**A target maximum zone-centre phonon frequency without LO shift among crystals that contain zinc**

Which of 9 crystals that contain zinc has a maximum zone-centre phonon frequency without LO shift of 191.90 cm⁻¹, within 10.00 cm⁻¹? The maximum zone-centre phonon frequency without LO shift is calculated for one candidate at a time with SevenNet-l3i5 in SevenNet 0.13.0.

For each candidate, the mean nearest-neighbour distance is already known from previous calculations. The table below shows these values.

| candidate | mean nearest-neighbour distance (Å) |
|---|---|
| Zn2TeSe (P3m1) | 2.54 |
| Mg2Zn5SeS6 (R3m) | 2.39 |
| LiZn (Fd-3m) | 2.67 |
| Mg2ZnCdO4 (Pm) | 2.02 |
| MnZnSO (P3m1) | 2.12 |
| Zn6TeSe2S3 (P4/mmm) | 2.56 |
| MgZnAl4O8 (Cm) | 1.91 |
| Zn2Hg2Se3S (Pm) | 2.49 |
| Mg5ZnS6 (R3) | 2.42 |

Among crystals that contain zinc, a larger mean nearest-neighbour distance has in earlier results mostly gone together with a lower maximum zone-centre phonon frequency without LO shift. The search draws on this tendency.

The first candidate is Mg2Zn5SeS6. Its maximum zone-centre phonon frequency without LO shift comes out as 377.69 cm⁻¹. The result exceeds the target. We therefore turn to Zn6TeSe2S3, whose mean nearest-neighbour distance of 2.56 Å is larger. Its value is 187.76 cm⁻¹. With this result the target is met within the tolerance. This crystal is the answer, and the search took two runs.